### Finding a match for a specified effective electron mass among crystals of space group C2/m

We searched among 11 crystals of space group C2/m for one with an effective electron mass of 0.72 mₑ, within 0.03 mₑ, calculating the effective electron mass with LDA in GPAW for one candidate at a time. The following table gives, for each candidate, the band gap known from earlier calculations.

```
candidate  band gap (eV)
SrCaCd4P4           0.82
CaMg2C3N6           3.63
ZnSnO3              0.88
Li5CuCl6            2.87
Li5AgCl6            3.52
NaLi5Cl6            6.16
Li5AuCl6            2.97
Ca2MgC3N6           3.53
ZrHf3O8             3.76
Li2HF               4.79
BaMg2BiAs           0.60
```

Among crystals of space group C2/m, earlier results indicate that a larger band gap is mostly accompanied by a larger effective electron mass. This relation was used to select the next candidate.

The search started with SrCaCd4P4, whose effective electron mass comes out as 0.10 mₑ.

The value falls short of the target, and we therefore selected ZrHf3O8, whose band gap of 3.76 eV is larger. Its calculation gives 0.75 mₑ.

This crystal is therefore the one sought, and the search ended after two runs.